Mean nearest-neighbour distance of ZnO (wurtzite) as a function of thickness of a film with (10-10) faces

The target is a mean nearest-neighbour distance of 1.89 Å for ZnO (wurtzite), to within 0.01 Å. The setting varied is thickness of a film with (10-10) faces, and each run uses PBE in GPAW. Calculations are available only at the following settings: 5.7, 8.5, 11.4 and 14.2 Å.

The search begins at 14.2 Å, with a result of 1.95 Å. Too high a value at the very first setting, which lies at one end of the range, leaves settings on one side only. Of these, 8.5 Å is tried next and gives 1.92 Å. A further step in the same direction, to 5.7 Å, returns 1.90 Å. Here the result is close enough to 1.89 Å to fall within the tolerance, which ends the search.